## Tuning the lattice parameter a of MgGe2SnO4 (I4mm) by pressure

The pressure that brings the lattice parameter a of MgGe2SnO4 (I4mm) to 3.6756 Å ± 0.0010 Å is sought, using LDA in SIESTA. Calculations can be set up at 0, 0.5, 1, 1.5 and 2 GPa and at no other settings.

At 0 GPa, the result is 3.6834 Å. Pressure usually shortens the lattice parameters. As the value is too high, 0.5 GPa is the next setting to try. It gives 3.6778 Å.

The trend is correct but the target is not reached. At 1 GPa: 3.6722 Å. Look at 0.5 GPa and 1 GPa. No other setting lies between them. The target of 3.6756 Å falls between their results. But both results miss the tolerance. So the search ends with 0.5 GPa as the closest, at 3.6778 Å. Drawing a straight line between the two results gives about 0.70 GPa.

The following table summarizes each run in the sequence in which it was carried out.

```
pressure (GPa),a (Å)
0,3.6834
0.5,3.6778
1,3.6722
```